**Biaxial strain in the (110) plane as a means of fixing the volume per atom of ScTaSi2O8 (I-4m2)**

For ScTaSi2O8 (I-4m2), the biaxial strain in the (110) plane is sought that gives a volume per atom of 10.68 Å³, with a tolerance of 0.01 Å³. All runs use MACE-MPA-0 in MACE. No setting other than -0.75, 0, +0.75 and +1.5 % can be used in the runs.

At 0 % the first result is 10.75 Å³. The current result is too high. It is known that stretching a crystal usually gives it more volume, so the search moves to -0.75 %, where the value is 10.68 Å³. The result agrees with the target of 10.68 Å³ to within the tolerance, so the search is complete after two runs.